Finding the biaxial strain in the (001) plane that gives Mg2TeSe (I-42d) a chosen mean nearest-neighbour distance

At which biaxial strain in the (001) plane does Mg2TeSe (I-42d) reach a mean nearest-neighbour distance of 2.6707 Å, within 0.0010 Å? We determine this by MACE-MPA-0 calculations with MACE. No settings other than -2.4, -1.2, 0, +1.2 and +2.4 % can be used for a run.

The first run, at 0 %, gives 2.6572 Å.

Known from physics: stretching a crystal usually moves its atoms apart. With the current value too low, the search moves to +2.4 % and obtains 2.6711 Å. That is close enough to the target, and no further run is needed.